**Finding a target density of states near the Fermi level among crystals of space group I4/mmm that contain nitrogen**

The aim was to find which of 10 crystals of space group I4/mmm that contain nitrogen had a density of states near the Fermi level of 0.23 states/eV per atom, within 0.01 states/eV per atom. The density of states near the Fermi level was calculated for one candidate at a time with PBE in CP2K.

For each candidate, the mean nearest-neighbour distance from earlier calculations is given here.

```
candidate  mean nearest-neighbour distance (Å)
Ti5C2N3                                  2.130
Hf4NbN5                                  2.226
Zr3CN2                                   2.299
ZrHf4N5                                  2.258
Ti2MoN3                                  2.121
Zr5C2N3                                  2.289
ZrHf2CN2                                 2.268
Hf5C2N3                                  2.242
Hf2TiCN2                                 2.201
Ti2NbCN2                                 2.137
```

The choice of the next candidate was guided by earlier results for crystals of space group I4/mmm that contain nitrogen: in these, a larger mean nearest-neighbour distance was mostly found together with a lower density of states near the Fermi level.

The first candidate was Hf4NbN5, with a density of states near the Fermi level of 0.29 states/eV per atom. Since the value was too high, ZrHf2CN2 was calculated next, as its mean nearest-neighbour distance of 2.268 Å was larger. The result was 0.24 states/eV per atom. This was the crystal that had been looked for, and the search ended after two runs.